Locating a required band gap among crystals that contain silicon

Task: search 13 crystals that contain silicon for a band gap of 5.26 eV within 0.20 eV, running LAK in VASP for one candidate at a time. The structures had been relaxed beforehand with a different method, PBEsol.

For each candidate, the mean atomic mass is given:

| candidate | structure | mean atomic mass (u) |
|---|---|---|
| Si7Sn | R3m | 39.41 |
| Si3Ge3N8 | R3 | 29.59 |
| Mg2SiSnN4 | Pc | 31.43 |
| Si3N4 | I-43d | 20.04 |
| ZrHf2TiSi4 | Pmm2 | 76.05 |
| Si5Ge6Sn | Pm | 57.91 |
| Si3GeC2 | Imm2 | 30.15 |
| NiRu3Si8 | R-3m | 48.88 |
| HfSiO4 | C2 | 45.10 |
| Si3GePb2C6 | P31m | 53.61 |
| ZrTa2NbSi4 | Pmmm | 82.30 |
| VNiSiGe | Pmn2_1 | 52.59 |
| SnGeSiC | Pmm2 | 57.86 |

Earlier results for crystals that contain silicon show that a higher mean atomic mass mostly goes with a smaller band gap. This guides the choice.

The search begins with Si3GePb2C6, giving 1.76 eV. Since the value is too low, Si3N4 follows, its mean atomic mass being lower at 20.04 u. It yields 5.19 eV. This is the crystal sought, found after two runs.